Using LDA in Quantum ESPRESSO, we look for the strain along [100] under uniaxial stress that brings the band gap of BaH2 (Pnma) to 2.45 eV, with a tolerance of 0.01 eV. The structures used here come from an earlier relaxation with PBEsol. The available settings are limited to -2.4, -1.2, 0, +1.2 and +2.4 %.

At +2.4 %, the first calculation yields 2.48 eV.

The value from the first run, made at one end of the range of settings, is too high. The remaining candidates all lie on one side of it. Taking 0 % next, we get 2.39 eV.

Drawing a straight line through the last two results, we expect the target near +1.6 %. We take the closest available setting, +1.2 %, and get 2.44 eV.

This is close enough to the target, and no further runs are needed.